Goal: find the strain along [001] under uniaxial stress at which the mean nearest-neighbour distance of Ge9Sn (Imm2) equals 2.4826 Å to within 0.0004 Å. Method: PET-MAD-S 1.6 calculations in UPET. Only the following settings can be used in a run: -0.8, 0, +0.8 and +1.6 %.

At 0 %, the first run gives 2.4794 Å. At this point the result is too low. It is known that stretching a crystal usually moves its atoms apart. Applying this, the next setting is +1.6 %, and the run gives 2.4856 Å.

The linear estimate from the last two runs is about +0.83 %. At +0.8 %, the nearest available setting, the result is 2.4826 Å. No further runs are needed, because this value is within the tolerance. In total, the search took three runs.